Pressure and the lattice parameter a of ZnGeAsN (P3m1)

Question: at which pressure does the lattice parameter a of ZnGeAsN (P3m1) reach 3.47 Å, within 0.01 Å? Calculations with PBE in VASP answer it. Only the following settings are available: 0, 2.5, 5 and 7.5 GPa.

A first calculation at 0 GPa yields 3.55 Å.
Because pressure usually shortens the lattice parameters and the current value is too high, the next setting to try is 2.5 GPa. This yields 3.51 Å.
Draw a straight line through the last two results. It meets the target at roughly 5.0 GPa. Next run: 5 GPa, giving 3.47 Å.
The tolerance is met. The search stops here.